I sought the share of Ta replaced by Nb at which the formation energy of TaVN2 (P-6) reaches -1.247 eV/atom within 0.002 eV/atom, using PET-MAD-S 1.6 calculations in UPET. Calculations can be carried out only at the following settings: 0, 33.3, 66.7 and 100 %.

The initial calculation at 66.7 % resulted in -1.226 eV/atom. The result is too high, but one point cannot show the direction of change, so I added a run at 100 %. This gave -1.212 eV/atom. The change was in the wrong direction. Switching to 0 %, on the other side, gave -1.256 eV/atom. A linear estimate from the last two runs places the target near 20 %. I therefore ran at 33.3 %, the closest setting available, and obtained -1.247 eV/atom. The result agrees with the target within the tolerance, and the search was complete after four runs.